# Finding the strain along [1-100] under uniaxial stress that gives MoTeS (R3m) a chosen mean nearest-neighbour distance

The target is a mean nearest-neighbour distance of 2.5068 Å for MoTeS (R3m), with a tolerance of 0.0004 Å. Runs with PET-OMat-S+D3(BJ) in UPET are made at different values of the strain along [1-100] under uniaxial stress until it is met. Calculations are available only at -1, 0, +1 and +2 %.

The first setting tried is 0 %. It gives 2.5145 Å.

The value so far is too high. It is known that stretching a crystal usually moves its atoms apart. The next run therefore uses -1 %, which gives 2.5070 Å.

This result is within the tolerance. No further run is needed.